At which share of Fe replaced by Pd does the net spin moment per atom of FeCoNi (P3m1) come to 1.511 μB, within 0.030 μB? Calculations with LDA in SIESTA 5.4.2 give the answer. The structures used here are not relaxed with the same method. They were relaxed earlier with PBEsol. Calculations are available only at the following settings: 0, 33.3, 66.7 and 100 %.

The first run, at 66.7 %, gives 1.140 μB.

This value is too low. With only one run we cannot tell in which direction to move, so we try 0 % next and get 1.501 μB. This meets the target within the tolerance. In total the search took two runs.